Using PBEsol in GPAW 26.7.0, we calculate the lattice parameter a of BAs (wurtzite) at several values of the share of B replaced by Ga until it reaches 4.0168 Å, within 0.0300 Å. Here the available settings are 0, 33.3, 66.7, 83.3 and 100 %, and results exist for no others.

The search opens with a run at 83.3 %, which gives 3.8977 Å.

The result falls short of the target, and one run cannot tell us which way to go. A second run at 100 % gives 4.0103 Å.

This is within the tolerance, so the search ends here after two runs.